# Which biaxial strain in the (010) plane gives Ni2PdPtSi4 (Pm) the wanted mean nearest-neighbour distance

This search sought the biaxial strain in the (010) plane giving Ni2PdPtSi4 (Pm) a mean nearest-neighbour distance of 2.3566 Å, within 0.0005 Å. All runs used SevenNet-0 with SevenNet. Runs were possible only at -2, -1, 0, +1 and +2 %.

A first calculation at -2 % returned 2.3526 Å. It is known that stretching a crystal usually moves its atoms apart. Because the current value was too low, -1 % was chosen next. It gave 2.3538 Å. A linear estimate from the last two runs put the target near +1.3 %. The run at +1 %, the closest setting available, gave 2.3593 Å. A straight line through the last two runs reached the target at about 0.0 %. The nearest available setting, 0 %, gave 2.3563 Å. That met the target of 2.3566 Å within the tolerance, which closed the search.

The table below records every run from this study in the order it was carried out.

<table>
<tr><th>strain (%)</th><th>mean nearest-neighbour distance (Å)</th></tr>
<tr><td>-2</td><td>2.3526</td></tr>
<tr><td>-1</td><td>2.3538</td></tr>
<tr><td>1</td><td>2.3593</td></tr>
<tr><td>0</td><td>2.3563</td></tr>
</table>